# Which biaxial strain in the (110) plane gives Co3S4 (Fd-3m) the wanted density

The question was at which biaxial strain in the (110) plane the density of Co3S4 (Fd-3m) reached 5.06 g/cm³, within 0.01 g/cm³. We answered it with PET-MAD-S 1.6 calculations in UPET 0.3.1. Runs were possible only at -1.5, -0.75, 0, +0.75 and +1.5 %.

We started at +0.75 %. The result was 5.10 g/cm³.

Stretching a crystal usually lowers its density. The value so far was too high, so this fixed the side to search. We ran +1.5 % and obtained 5.06 g/cm³. The target was 5.06 g/cm³, and this result fell within the tolerance. The search ended.